The aim was a band gap of 1.964 eV for GaSe (single layer), with a tolerance of 0.030 eV, reached by varying the biaxial strain in its plane. All runs were done in FLEUR MaX-R8.1 at the PBE level. The crystal structures had been relaxed with PBEsol before these calculations. Runs were available for -0.8, 0, +0.8 and +1.6 %, and only for these.

At 0 %, the starting point, the result was 2.146 eV. The value was above the target. With one run only the direction was unknown, so +0.8 % was tried next, giving 1.961 eV.

With this the target of 1.964 eV was met within the tolerance, and the search stopped. Interpolation between the runs put exactly 1.964 eV at about +0.787 %.